The aim is to find, among 13 crystals that contain bismuth, a crystal whose maximum zone-centre phonon frequency without LO shift is 287.21 cm⁻¹ to within 20.00 cm⁻¹. Candidates were calculated one after another using PET-MAD-S 1.6+D3(BJ) in UPET 0.3.1. The mean atomic mass is available for all candidates and is tabulated here.

| candidate | structure | mean atomic mass (u) |
|---|---|---|
| BiSb3Te4Se2 | Cm | 124.26 |
| AuBiCl4 | Cmmm | 91.29 |
| K4Ag2BiAs | Amm2 | 82.00 |
| NaBiF4 | R-3m | 51.33 |
| Bi6Te3Se4S2 | P-1 | 134.45 |
| NbIr2BiS8 | Pmn2_1 | 78.57 |
| Bi4Se3SI4 | Pm | 134.37 |
| BiSbI6 | R3 | 136.52 |
| BiSbTe3 | P2/m | 142.71 |
| AgBiF4 | R-3m | 65.47 |
| TaBiF8 | Cmmm | 54.19 |
| BiSb3Te5Se | Cm | 129.12 |
| Ba2TaBiO6 | Fm-3m | 76.06 |

Earlier results for crystals that contain bismuth show that those with a higher mean atomic mass mostly have a lower maximum zone-centre phonon frequency without LO shift. This tendency guides the choice of the next candidate.

For BiSbTe3, the first candidate, the calculated maximum zone-centre phonon frequency without LO shift is 168.33 cm⁻¹. As the result falls short of the target, the search moves to a lower mean atomic mass. The next candidate, BiSb3Te4Se2 (124.26 u), yields 179.20 cm⁻¹. The value lies below the target. AuBiCl4, whose mean atomic mass is lower at 91.29 u, is therefore calculated next and gives 286.49 cm⁻¹. Since the value is within the tolerance, this crystal is identified as the one sought, and no further candidates need to be examined.